We wish to identify which of 13 crystals that contain lead comes within 0.04 Å of a mean nearest-neighbour distance of 2.59 Å. Each candidate is calculated separately in the unnamed plane-wave code with LDA.

For every candidate the mean atomic mass is already known, as listed in the following table.

```
candidate     structure  mean atomic mass (u)
Ba2PbBiO6          C2/m                 78.68
Cs2Pb2Br3Cl3       Pmmm                102.63
Cd2Pb2SeS3       I4/mmm                101.80
Pb3TeS2            Cmmm                135.55
Ge3Pb              P3m1                106.27
HfPbO3             P4mm                 86.74
HgPbS2             R-3m                117.98
Sc2CoPb          P4/mmm                 89.01
CdPbSe2          P4/mmm                119.39
ZrTi2Pb3O9           Cm                 63.50
PbSnS2             Pmm2                 97.51
PbSe          rock salt                143.09
LaHfAlPbO6        F-43m                 64.76
```

It helps to know a trend seen in earlier results for crystals that contain lead: a higher mean atomic mass usually comes with a larger mean nearest-neighbour distance. We rely on this trend when picking candidates. To begin with, we calculate Pb3TeS2 and find a mean nearest-neighbour distance of 2.96 Å. The result exceeds the target. Following the rule of thumb, we move to a lower mean atomic mass and calculate Ge3Pb, whose mean atomic mass is 106.27 u. The result is 2.53 Å. Assuming a straight line through the two most recent points, the target should correspond to a mean atomic mass of about 110.36 u. We therefore calculate HgPbS2, whose mean atomic mass of 117.98 u is closest, and obtain 2.77 Å. At this point the search has no crystal to propose. With 2.59 Å as the goal, the results so far and the rule we followed indicate a mean atomic mass between 106.27 u and 117.98 u for the wanted crystal. None of the remaining candidates has a value in that range. For reference, the closest result was that of Ge3Pb, at 2.53 Å.